**A search over pressure for the wanted volume per atom of LaIr3 (R-3m)**

The goal is a volume per atom of 17.805 Å³ for LaIr3 (R-3m), within 0.060 Å³. We look for the pressure that gives it. The runs use r2SCAN in VASP. Nothing between the listed points is computed. The available settings are 0, 4, 8, 12 and 16 GPa.

At 0 GPa, the first run gives 18.596 Å³. The value came out too high. What we know is that pressure lowers the volume per atom. So 8 GPa is the sensible next step. It gives 17.930 Å³. The value improved but has not reached the target. So we continue to 12 GPa, which gives 17.645 Å³. So no available setting meets the target of 17.805 Å³. The neighbours 8 GPa and 12 GPa bracket it. Both results miss the tolerance. The nearer one is 8 GPa, giving 17.930 Å³. A linear estimate puts the target at about 9.8 GPa.

This table puts every run from the text in one place. It keeps the order in which they ran.

| pressure (GPa) | volume per atom (Å³) |
|---|---|
| 0 | 18.596 |
| 8 | 17.930 |
| 12 | 17.645 |